A worked example: setting the volume per atom of AlGaO3 (C2/m) through the biaxial strain in the (001) plane

We wish to determine the biaxial strain in the (001) plane that brings the volume per atom of AlGaO3 (C2/m) to 9.980 Å³, to within 0.020 Å³. The calculations are made in UPET 0.3.1 with PET-OMat-S. Only the settings -3, -2, -1 and 0 % are available for the calculations.

Our starting point is 0 %, which gives 10.410 Å³. The current value is too high. From physics we expect the following: stretching a crystal usually gives it more volume. Following this, we continue with -2 % and obtain 10.108 Å³. A linear estimate from the last two runs places the target near -2.8 %. The closest setting we can use is -3 %, and there the result is 9.967 Å³. The value agrees with the target of 9.980 Å³ within the tolerance, which concludes the search after three runs.